The task is to find the pressure at which Mo (bcc) has a melting point of 2985.26 K, to within 20.00 K. The melting point is calculated with PBEsol in VASP. Melting was simulated with a machine-learned potential, and the result corrected to PBEsol. The available settings are 0, 2, 4, 6 and 8 GPa, and no other values can be run.

The search begins with a run at 8 GPa, which gives 3063.38 K.

Next comes 6 GPa, which gives 2972.83 K. It is chosen because the first run, made at the extreme setting, gave a value that was too high, so only settings on the opposite side are left to try.

No more runs are needed, since this result is within the tolerance of the target.

The exact value of 2985.26 K would lie at about 6.27 GPa, by interpolation between the runs.